**Selecting one of the crystals of space group P3m1 by its density**

The aim was to find, among 10 crystals of space group P3m1, a crystal whose density is 6.126 g/cm³ to within 0.300 g/cm³. Each candidate was calculated separately using PBE in VASP.

The mean atomic mass is already known for all candidates:

| candidate | mean atomic mass (u) |
|---|---|
| Ta2NbVSi2 | 94 |
| Ca3Se2S | 52 |
| Ge13Sn3 | 81 |
| Cd2TeS | 96 |
| Zn4Te3Se | 90 |
| Ta2GeSn | 138 |
| HfTa3P2C2 | 101 |
| ZrHfAlN3 | 56 |
| Si5Ge6Sn | 58 |
| Al3In5N8 | 48 |

Among crystals of space group P3m1, a higher mean atomic mass has generally gone together with a higher density in earlier results. The selection here is guided accordingly. Starting with Ta2GeSn, the result is 10.414 g/cm³. That is too high, so the next candidate should have a lower mean atomic mass: Ta2NbVSi2, at 94 u. It gave 9.206 g/cm³. The value is too high. Moving to a lower mean atomic mass, the next candidate was Si5Ge6Sn, with 58 u, and it gave 4.156 g/cm³. Draw a straight line through the last two points. It reaches the target at a mean atomic mass of roughly 72 u. Ge13Sn3, at 81 u, is the closest match left. It gives 5.165 g/cm³. Too low, so Zn4Te3Se was next, as its mean atomic mass of 90 u is higher. The result was 5.353 g/cm³. After five runs, the search has not found a suitable crystal. The results and the guiding rule place the wanted mean atomic mass between 90 u and 94 u, yet no candidate left to try lies in that interval. The nearest value came from Zn4Te3Se, with 5.353 g/cm³.